# Searching among crystals of space group Cc for a wanted minimum direct gap

Among 15 crystals of space group Cc, I searched for the one whose minimum direct gap is 1.083 eV, with a tolerance of 0.070 eV. I calculated the minimum direct gap for each candidate in turn using PBE in CP2K 2026.2. The following table shows the mean nearest-neighbour distance of the candidates, as known from earlier calculations.

```
candidate	mean nearest-neighbour distance (Å)
AlGa2P3	2.384
Zn4SnS6	2.386
Ga2Se3	2.426
TiGeN2O	1.818
BiPO5	1.626
Ga2CdO4	1.923
InHgAsS3	2.450
SbPO5	1.685
AsPO5	1.597
AlAuSeS	2.349
Ge2SiN4	1.796
ZnSnAsP	2.471
AlCuSeS	2.328
HfAu2S3	2.351
Ga2PbO4	1.933
```

For crystals of space group Cc, earlier results suggest that the minimum direct gap is mostly smaller when the mean nearest-neighbour distance is larger. I used this rule to pick candidates.

My first calculation was for BiPO5, with a result of 2.066 eV. Since the result was above the target, I moved to a larger mean nearest-neighbour distance and tried Ga2PbO4 (1.933 Å), which gave 3.455 eV. For Ga2PbO4, the value went in the wrong direction, which shows that the mean nearest-neighbour distance alone does not decide the result. I kept on with the search. To bring the result down, I went to ZnSnAsP, which has a larger mean nearest-neighbour distance (2.471 Å). Its result was 0.184 eV. I drew a straight line through my last two results, which reaches the target at a mean nearest-neighbour distance of roughly 2.323 Å. I therefore chose AlCuSeS, whose mean nearest-neighbour distance is 2.328 Å, and got 1.096 eV. This crystal is the one I was looking for, so the search ended there.